### Searching among point defects in crystals that contain molybdenum for a chosen maximum gap near the Fermi level

Among 12 point defects in crystals that contain molybdenum, we look for one whose maximum gap near the Fermi level is 1.630 eV, to within 0.070 eV. Each candidate is calculated separately with PBEsol, using VASP 6.6.1. Earlier calculations provide the distance to the site's neighbours of every candidate, which we collect here.

```
candidate	crystal structure	defect	mean distance to neighbours (Å)
W2MoSe2S4	–	Sb-doped, sheet, cell of 27 atoms	2.774
Re2MoSe4	P1	W-doped, cell of 28 atoms	2.618
Zn3MoN4	Pmn2_1	O-doped, cell of 32 atoms	2.068
WMoTeS3	–	16.7% Ta, sheet	2.427
WMoSeS3	–	16.7% Sc, sheet	2.534
MoN2	P6_3/mmc	V-doped, cell of 24 atoms	2.035
Rb2AgMoCl6	Fm-3m	Se-doped, cell of 30 atoms	2.466
WMoS4	–	16.7% Bi, sheet	2.676
W2MoSe3S3	–	16.7% P, sheet	2.414
Li2ZrMoO6	R3	V-doped, cell of 40 atoms	1.904
MoO3	–	25% Ta, sheet	1.945
Mg3MoN4	Pmn2_1	Ag-doped, cell of 32 atoms	2.231
```

Among point defects in crystals that contain molybdenum, a larger distance to the site's neighbours has mostly gone together with a smaller maximum gap near the Fermi level in earlier results. This helps us decide which candidate to try next.

Our starting candidate is WMoS4 with 16.7% Bi. Its maximum gap near the Fermi level turns out to be 0.514 eV. We are below the target, and a crystal with a smaller distance to the site's neighbours comes next: Ag-doped Mg3MoN4, at 2.231 Å. Its result is 2.335 eV. A linear estimate gives a distance to the site's neighbours of about 2.403 Å. Among the remaining candidates, W2MoSe3S3 with 16.7% P comes closest at 2.414 Å. It gives 1.593 eV. The result lies within the tolerance, which makes this the crystal sought. No further candidates need to be checked.